The search covers 11 crystals that contain tellurium. Volume per atom is calculated successively with PET-MAD-S 1.6 in UPET 0.3.1 until a value within 0.40 Å³ of 21.84 Å³ is found.

The following table lists the known mean atomic mass of each candidate.

```
candidate    structure  mean atomic mass (u)
Cd3HgTe2Se2       P3m1                 118.9
ZnHg4Te5         I-4m2                 150.6
LaTeF           P4/nmm                  95.2
Zn3Te2Se          C2/m                  88.4
CdSn2Te3         P-3m1                 122.1
AlGaCu2Te4          Pc                  91.8
CdPb3Te2Se2        R3m                 143.4
MgCdTe2            R3m                  98.0
In3AuSb2Te2      P-4m2                 130.0
Hg3TeS2           P3m1                 132.2
GaInTeSe          Fmmm                  97.8
```

Among crystals that contain tellurium, a higher mean atomic mass has mostly gone with a larger volume per atom in earlier results, and the search uses this.

Hg3TeS2 is calculated first. Result: 29.07 Å³. Too high. Next candidate with a lower mean atomic mass: AlGaCu2Te4 (91.8 u), result 27.42 Å³. The result exceeds the target. The next choice, Zn3Te2Se, has a lower mean atomic mass of 88.4 u and gives 22.03 Å³. The crystal sought has been found, after three runs.